**Among films that contain tantalum: a crystal with a target work function**

Which of 10 films that contain tantalum has a work function of 3.84 eV, within 0.03 eV? This is found by calculations with PBEsol in VASP 6.6.1, one candidate at a time. Earlier work provides mean nearest-neighbour distance for each candidate, as listed in the following table.

```json
[
  {"candidate": "TaN(11-20)", "crystal structure": "WC type", "film": "4.4 Å", "mean nearest-neighbour distance (Å)": 2.104},
  {"candidate": "ZrTaN2(010)", "crystal structure": "C2/m", "film": "7.6 Å", "mean nearest-neighbour distance (Å)": 2.116},
  {"candidate": "TaMoN2(100)", "crystal structure": "Imm2", "film": "5.8 Å", "mean nearest-neighbour distance (Å)": 2.056},
  {"candidate": "TaVN2(100)", "crystal structure": "Imm2", "film": "7.1 Å", "mean nearest-neighbour distance (Å)": 2.041},
  {"candidate": "ScTaN2(11-20)", "crystal structure": "P6_3/mmc", "film": "4.6 Å", "mean nearest-neighbour distance (Å)": 2.023},
  {"candidate": "Ta3Ga2(100)", "crystal structure": "P4/mbm", "film": "3.4 Å", "mean nearest-neighbour distance (Å)": 2.686},
  {"candidate": "TaNi2Si3(111)", "crystal structure": "–", "film": "12 Å, Ta at the surface", "mean nearest-neighbour distance (Å)": 2.330},
  {"candidate": "Ta2Si3Ge(010)", "crystal structure": "Amm2", "film": "4.6 Å", "mean nearest-neighbour distance (Å)": 2.557},
  {"candidate": "TaNbP2(010)", "crystal structure": "Imm2", "film": "8.3 Å", "mean nearest-neighbour distance (Å)": 2.456},
  {"candidate": "Ta2AlC(11-20)", "crystal structure": "R-3m", "film": "4.6 Å", "mean nearest-neighbour distance (Å)": 2.262}
]
```

It has been found for films that contain tantalum that, where the mean nearest-neighbour distance is larger, the work function is mostly larger as well. This guides the search.

The first choice is TaNi2Si3(111), with a result of 3.96 eV. This is too high. So a crystal with a smaller mean nearest-neighbour distance is taken next: Ta2AlC(11-20), with 2.262 Å. It gives 3.83 eV. This crystal meets the requirement. The search is finished after two runs.